## Finding the share of As replaced by P that gives AlAs (zinc blende) a chosen volume per atom

What share of As replaced by P brings the volume per atom of AlAs (zinc blende) to 21.706 Å³? We accept anything within 0.100 Å³ and find it with PET-OMAD-S+D3(BJ) calculations in UPET. The settings we can run are 0, 25, 50, 75 and 100 %, and those are the only ones available to us.

We begin at 75 %, which gives 20.496 Å³. The result is too low, and we need a second point to know which way to move. At 50 % we get 21.061 Å³.

The linear estimate from the last two runs is about 21 %. We take 25 %, the nearest setting we have, which gives 21.639 Å³. That is within the tolerance of the target, so the search ends here.